The task is to find, among 8 crystals of two elements, a crystal whose volume per atom is 20.5 Å³ within 1.0 Å³. Each candidate is computed in turn with WC in Quantum ESPRESSO 7.5. The mean atomic mass of each candidate is already known and listed below.

| candidate | mean atomic mass (u) |
|---|---|
| GaP (zinc blende) | 50 |
| MgSe (rock salt) | 52 |
| KI (rock salt) | 83 |
| GaN (zinc blende) | 42 |
| RbBr (rock salt) | 83 |
| KBr (rock salt) | 60 |
| RbCl (rock salt) | 60 |
| BeS (zinc blende) | 21 |

Earlier results for crystals of two elements show that those with a higher mean atomic mass mostly have a larger volume per atom. This guides the choice of the next candidate.

To start, we take GaN, which gives 11.4 Å³. To bring the value up, the next candidate has a higher mean atomic mass: KBr (60 u). It returns 35.9 Å³. By a straight line through the two latest results, the target lies near a mean atomic mass of 49 u. Trying GaP (50 u) gives 20.2 Å³. With this crystal the search ends after three runs.